Problem: which of 9 films that contain oxygen has an electron affinity of 7.07 eV, within 0.10 eV? We calculate the electron affinity one candidate at a time, with PBEsol in VASP. The geometries used here come from an earlier relaxation with PBE.

We already know the band gap for every candidate from earlier calculations. They are collected in the following table.

| candidate | crystal structure | film | band gap (eV) |
|---|---|---|---|
| Si2SnO6(001) | C2/c | 5.1 Å | 1.80 |
| TiO2(010) | Pbca | 4.6 Å | 3.27 |
| ZrGeO4(100) | Cmmm | 9.9 Å | 0.51 |
| SiO2(100) | Pna2_1 | 5.1 Å | 5.59 |
| ScInO3(100) | C2/m | 17.3 Å | 2.30 |
| SnSiO4(010) | Cmmm | 16.3 Å | 1.32 |
| AlBiO3(11-20) | R3c | 8.1 Å | 2.81 |
| GeO2(0001) | P3_221 | 7.7 Å | 2.49 |
| HfSnO4(100) | P-42_1m | 7.3 Å | 2.20 |

Among films that contain oxygen, a larger band gap mostly goes with a smaller electron affinity. This is known from earlier results. It helps us choose the next candidate.

1. We start with AlBiO3(11-20). The calculation gives 2.55 eV.
2. We are below the target. We therefore move to a smaller band gap. The candidate ZrGeO4(100) has 0.51 eV and gives 7.05 eV.

That completes the search. The answer is ZrGeO4(100), at 7.05 eV, after two runs.